Screening crystals that contain phosphorus for a target minimum direct gap

This memo tracks a search over 13 crystals that contain phosphorus. Target minimum direct gap: 0.971 eV, within 0.090 eV. Runs use HSE06 in VASP 6.6.1, one crystal at a time. Structures were not relaxed in these runs. They had been relaxed earlier with PBE. The table lists the known mean atomic mass of each candidate.

| candidate | mean atomic mass (u) |
|---|---|
| ScAgPBr (R3m) | 65.9 |
| GaIn3P4 (P-43m) | 67.3 |
| InBPN (P3m1) | 42.7 |
| In3AsP2 (P3m1) | 80.2 |
| AlGaPN (Pmc2_1) | 35.4 |
| In6AsP5 (P3m1) | 76.6 |
| Al5AsP4 (R3m) | 33.4 |
| AlIn2AsP2 (Imm2) | 65.6 |
| Al3AsP2 (P3m1) | 36.3 |
| Ga3AsP2 (P3m1) | 57.7 |
| MgSiP2 (Pna2_1) | 28.6 |
| Al4As3P (P-43m) | 45.5 |
| AlIn4AsP4 (Imm2) | 68.5 |

In earlier results for crystals that contain phosphorus, mean atomic mass and minimum direct gap mostly move in opposite directions. A higher mean atomic mass points to a smaller minimum direct gap. The next candidate is picked on that basis.

Run 1 is Al4As3P. The minimum direct gap comes out at 2.052 eV.

Above target. Next candidate: AlIn4AsP4, whose mean atomic mass is higher at 68.5 u. Result: 1.335 eV.

A linear estimate puts the target at about 80.2 u in mean atomic mass. The nearest candidate left is In3AsP2, with 80.2 u. Result: 0.748 eV.

By a straight line through the last two results, the target lies near 75.8 u in mean atomic mass. In6AsP5 is closest at 76.6 u. It gives 0.943 eV.

This crystal fits the target 0.971 eV. The search ends here, after four runs.